Which of the crystals of space group P3m1 that contain sulfur has the wanted effective hole mass?

Here the question is which of 10 crystals of space group P3m1 that contain sulfur reaches an effective hole mass of 0.478 mₑ, within 0.020 mₑ. The candidates are calculated with PBE+D3(BJ) in VASP, one at a time.

We begin with what is already known. Earlier calculations provide the minimum direct gap for every candidate, and these values are collected here.

| candidate | minimum direct gap (eV) |
|---|---|
| Al8Se5S3 | 2.35 |
| Sn5Se3S7 | 0.86 |
| In8Se7S | 0.32 |
| Mo2TeS3 | 0.98 |
| Zn8Se3S5 | 1.45 |
| AlGaSeS | 1.68 |
| Ga4Te3S | 0.50 |
| W4TeS7 | 1.03 |
| MgHgS2 | 0.85 |
| Al4SeS3 | 2.36 |

In earlier results for crystals of space group P3m1 that contain sulfur, the minimum direct gap and the effective hole mass have mostly risen together, so that a larger minimum direct gap usually means a larger effective hole mass. We follow this pattern when choosing the next candidate. We begin with AlGaSeS. Its effective hole mass comes out as 0.413 mₑ. Below the target: a larger minimum direct gap is needed, and Al8Se5S3, at 2.35 eV, gives 0.488 mₑ. This crystal therefore meets the target, and the search stops after two runs.